We look for the strain along [001] under uniaxial stress that gives InBN2 (P-4m2) a density of 6.386 g/cm³, to within 0.005 g/cm³, using PBEsol in Quantum ESPRESSO 7.5. The only settings we can calculate are -1.5, 0, +1.5 and +3 %.

First run at 0 %: 6.460 g/cm³. So far the value is too high, and stretching a crystal usually lowers its density. This points to +1.5 % as the next setting. It gives 6.425 g/cm³.

We fit a straight line to the last two runs, which hits the target near +3.2 %. The run at +3 %, closest to that, gives 6.386 g/cm³. That is within the tolerance. The search takes three runs in total.

The following table collects the runs above in chronological order.

| strain (%) | density (g/cm³) |
|---|---|
| 0 | 6.460 |
| 1.5 | 6.425 |
| 3 | 6.386 |